Among crystals that contain arsenic, a crystal with the right formation energy

Which of 8 crystals that contain arsenic has a formation energy of -0.478 eV/atom, within 0.020 eV/atom? To find out, the formation energy is calculated with SevenNet-0+D3(BJ) in SevenNet 0.13.0, one candidate at a time. Previous calculations supply the starting point here, namely the volume per atom of each candidate:

\begin{tabular}{lrr}
\hline
candidate & structure & volume per atom (Å³) \\
\hline
Sb2As2Te3Se3 & Cm & 26.7 \\
AlGa3Sb2As2 & P3m1 & 25.5 \\
AlGa2InSbAs3 & P3m1 & 25.5 \\
Al6Sb3As2P & P31m & 25.2 \\
SiPbAs2 & R3m & 26.8 \\
ZnAl2SiAs4 & I-42m & 22.2 \\
Mg2As2O7 & C2/m & 12.0 \\
SrInAs & P3m1 & 29.0 \\
\hline
\end{tabular}

Past results for crystals that contain arsenic suggest that a larger volume per atom mostly comes with a higher formation energy. The search leans on that tendency when picking candidates.

1. The search starts with Al6Sb3As2P, which gives -0.252 eV/atom.
2. That is too high, so the next candidate should have a smaller volume per atom: ZnAl2SiAs4, with 22.2 Å³. It gives -0.293 eV/atom.
3. The value lies above the target. A smaller volume per atom is needed, and Mg2As2O7, with 12.0 Å³, gives -1.935 eV/atom.

The search closes here with nothing found. The results so far, read together with the rule that guided each choice, place the wanted volume per atom between 12.0 Å³ and 22.2 Å³. No candidate left to try lies in that range, and the closest any result came was ZnAl2SiAs4's -0.293 eV/atom.